This page tracks a search for the strain along [110] under uniaxial stress that brings the uniaxial stress of ZrTi3O8 (P-4m2) to -2.24 GPa within 0.20 GPa, with each run done in UPET at the PET-OMat-S level. The calculations can only be carried out at -1.5, -0.75, +0.75 and +1.5 %, so the answer has to come from among these settings.

A first run at -0.75 % comes out at -1.07 GPa.

Our current value is too high. Physics points the way here: more stretching needs more tensile stress. Following that, we moved to -1.5 % and obtained -2.14 GPa.

That is close enough to the target of -2.24 GPa, and no further runs are needed.